Which of 12 crystals of space group P-6m2 has a density within 0.400 g/cm³ of 6.900 g/cm³? Candidates are calculated one by one with PBE in VASP. The following table gives the known mean atomic mass of each candidate.

```
candidate	mean atomic mass (u)
TiTaAg2	111.14
TaW2N3	98.44
GaCu6Bi	82.50
Zr4AlInC2	66.34
Cs2Ca2Br3Cl3	69.20
Sr3BiP	100.56
BaNa9	34.42
ZrWB4	53.05
Ti4ZnGaC2	43.82
TiTa6SiC4	100.81
Cr3Co3Ge2	59.76
ZrTiGe2	71.09
```

Earlier results for crystals of space group P-6m2 show that those with a higher mean atomic mass mostly have a higher density. This guides the choice of the next candidate.

TiTa6SiC4 is calculated first and gives 12.483 g/cm³.

Since the value is above the target, a crystal with a lower mean atomic mass is chosen next. This is Zr4AlInC2 (66.34 u), which gives 6.125 g/cm³.

Joining the two most recent results by a straight line indicates a mean atomic mass of about 70.54 u. Among those left, ZrTiGe2 (71.09 u) lies nearest and gives 6.177 g/cm³.

To bring the value up, GaCu6Bi is calculated next, with a higher mean atomic mass of 82.50 u. It yields 9.349 g/cm³.

Result of the search: no match. To meet the target of 6.900 g/cm³, the wanted crystal should have a mean atomic mass between 71.09 u and 82.50 u, judging from the computed values and the rule used to choose candidates. No untried candidate lies in this range. The best result was 6.177 g/cm³, for ZrTiGe2.